### Tuning the density of Ge5SnN8 (R-3m) by biaxial strain in the (11-20) plane

Goal: find the biaxial strain in the (11-20) plane that brings the density of Ge5SnN8 (R-3m) to 6.626 g/cm³ within 0.020 g/cm³, using MACE-MPA-0 calculations in MACE. For this check, calculations are possible at -2.4, -1.6, -0.8 and 0 % only, and I cannot add intermediate settings.

The first run, at -0.8 %, gives 6.584 g/cm³. It is known that stretching a crystal usually lowers its density. The value I have is too low, so I stepped to -1.6 % on the appropriate side and obtained 6.662 g/cm³. I found no setting that works. -1.6 % and -0.8 % are adjacent settings whose results bracket 6.626 g/cm³, yet both miss it by more than the tolerance. The nearer one is -1.6 %, at 6.662 g/cm³. Linear interpolation puts the target at roughly -1.23 %.